Using r2SCAN in VASP, I look for the biaxial strain in the (001) plane at which the density of ZnCd3Te4 (Cm) equals 5.616 g/cm³, within 0.020 g/cm³. You can choose among -3, -1.5, 0, +1.5 and +3 %, since these are the settings at which runs can be done.

The first calculation is at 0 %. It gives 5.652 g/cm³. With the value too high, I look at what we know: stretching a crystal usually lowers its density. This points me to +3 %, and that run gives 5.507 g/cm³. The runs at 0 % and +3 % lie on either side of the target. I pick +1.5 % between them and get 5.575 g/cm³. The target of 5.616 g/cm³ falls between the results of the neighbouring settings 0 % and +1.5 %, and neither lies within the tolerance. So I end without a match and note 0 % as the closest, with 5.652 g/cm³. Drawing a straight line between the two results, I estimate about +0.7 %.